The question: at which pressure does the minimum optical phonon frequency of ZrGeO4 (Cmmm) reach 116.82 cm⁻¹, within 1.00 cm⁻¹? Calculations with PBEsol in Quantum ESPRESSO answer it. Only the settings 0, 1.5, 3, 4.5 and 6 GPa are open to us.

We begin at 6 GPa. The result is 96.37 cm⁻¹. The search starts at the edge of the range of settings. That first value is already too low. So every remaining candidate lies on one side. Next comes 4.5 GPa. The result is 103.51 cm⁻¹.

Fitting a straight line to the last two runs gives about 1.7 GPa. So the next run is at 1.5 GPa. It gives 116.67 cm⁻¹. That result is close enough to the target of 116.82 cm⁻¹. The search stops here.

Below, each run appears once, in the order in which it was made.

| pressure (GPa) | min. optical phonon at Γ (cm⁻¹) |
|---|---|
| 6 | 96.37 |
| 4.5 | 103.51 |
| 1.5 | 116.67 |